## On the biaxial strain in the (100) plane required for a given strain normal to the plane of TiTa (P4/nmm)

The aim is to find the biaxial strain in the (100) plane at which the strain normal to the plane of TiTa (P4/nmm) equals 2.29 %, within a tolerance of 0.40 %. The calculations use EAM in LAMMPS. The set of settings at which calculations were possible is limited to -3, -1.5, +1.5 and +3 %.

A first run is made at +3 %, giving −4.28 %.

The search has so far produced a value that is too low. As a crystal that is stretched in a plane usually gets thinner across it, the next run is made at −1.5 %, which returns 2.06 %. Since this agrees with the target of 2.29 % to within the tolerance, the search concludes after two runs.